Which biaxial strain in the (001) plane puts the density of BeAg2SnSe4 (I-42m) at 5.64 g/cm³, within 0.01 g/cm³? Calculations with r2SCAN in VASP 6.6.1 settle it. Runs are only available at -1, 0, +1 and +2 %.

A first run at +1 % gives 5.55 g/cm³.

Since stretching a crystal usually lowers its density and the value so far is too low, 0 % is the next setting to try. It gives 5.59 g/cm³.

The last two runs, joined by a straight line, put the target near -1.2 %. The closest available, -1 %, gives 5.64 g/cm³.

That is close enough, so the search stops after three runs.